# How the biaxial strain in the (10-10) plane controls the band gap of K3NaS2O8 (P-3m1)

Calculations with PBEsol in VASP are used to find a biaxial strain in the (10-10) plane for K3NaS2O8 (P-3m1). At that setting, the band gap should equal 5.2 eV within 0.1 eV. Calculations are available only at the following settings: -1.2, 0, +1.2 and +2.4 %.

The search starts at 0 %, which gives 5.5 eV. The value is above the target. The direction to move is not yet known, so we try +2.4 %. The result is 5.2 eV. This is within the tolerance. No further run is needed.